Calculations with MACE-MPA-0 in MACE were made, one candidate at a time, to find which of 12 crystals that contain boron reached a shear modulus of 64.65 GPa, within 3.00 GPa.

For each candidate, the volume per atom from earlier calculations is collected in the table below.

| candidate | structure | volume per atom (Å³) |
|---|---|---|
| LiBS2 | I-42d | 14.9 |
| MgTiB2O6 | R-3 | 9.4 |
| Pt2B | P4/mmm | 13.1 |
| B4P3N | Pm-3m | 9.6 |
| B2AsP | P-4m2 | 12.7 |
| GaB3As4 | P3m1 | 15.9 |
| YScB4 | Immm | 10.9 |
| In3B2As3P2 | R3m | 22.0 |
| Fe2NiPtB4 | Pm | 8.7 |
| Al2InBAs4 | Cm | 22.6 |
| TiNi5Si2B | Amm2 | 10.9 |
| BaGaBO4 | Pnma | 13.1 |

Among crystals that contain boron, earlier results had shown that a larger volume per atom was mostly accompanied by a lower shear modulus. I used this to choose the next candidate.

First, GaB3As4 was calculated, with a result of 44.08 GPa.

The value fell short of the target, and Pt2B, whose volume per atom of 13.1 Å³ was smaller, was calculated next. It gave 63.02 GPa.

With this result the crystal being looked for had been found, after two runs.